**Search for a target formation energy among crystals of space group P-3m1**

Among 13 crystals of space group P-3m1, we searched for one with a formation energy of -1.326 eV/atom to within 0.060 eV/atom. Each candidate was calculated in turn with PET-MAD-S 1.6 as implemented in UPET.

Each candidate is listed below with its known mean atomic mass.

```
candidate  mean atomic mass (u)
Cd3TeS2                      88
Ti6CN5                       31
CsTlCl2                     102
ZrMo2N3                      54
CuAu2Sn3                    136
Cs2PtF6                      64
CaPb2Sb2                    140
Li2CuBr3                     53
ZnBe2N2                      22
SrMg2Sb2                     76
HfNbP2                       83
Lu2ScIn9                    119
HfTa5C6                      96
```

The search is guided by a trend seen in earlier results for crystals of space group P-3m1. In these, a higher mean atomic mass is mostly accompanied by a higher formation energy. The first calculation, for Lu2ScIn9, gave -0.417 eV/atom. To lower the result, the next candidate needed a lower mean atomic mass. SrMg2Sb2, with 76 u, gave -0.949 eV/atom. A straight line through the last two results puts the target at a mean atomic mass of about 46 u. Of the remaining candidates, Li2CuBr3 comes nearest, at 53 u, and it gave -1.315 eV/atom. After three runs, Li2CuBr3 gave -1.315 eV/atom, which meets the target of -1.326 eV/atom.